At which share of Cs replaced by K does the density of CsF (rock salt) reach 3.4 g/cm³, within 0.1 g/cm³? To answer this, calculations with PBEsol in VASP are run at several settings. Runs can be made at 0, 25, 50, 75 and 100 %, but not at values in between or beyond these.

A first calculation at 50 % returns 3.8 g/cm³.

So far the value is above the target. To learn which way to go, we make a second run at 25 %, and it returns 4.3 g/cm³.

A linear estimate from the last two runs places the target at roughly 70 %, so the next run is at the nearest available setting, 75 %. It gives 3.2 g/cm³.

Although the target of 3.4 g/cm³ lies between the results for 50 % and 75 %, which are neighbours among the available settings, neither result is within the tolerance, so no setting meets the requirement. The nearest is 75 %, giving 3.2 g/cm³. Interpolating linearly between the two suggests that the target would be reached at roughly 67 %.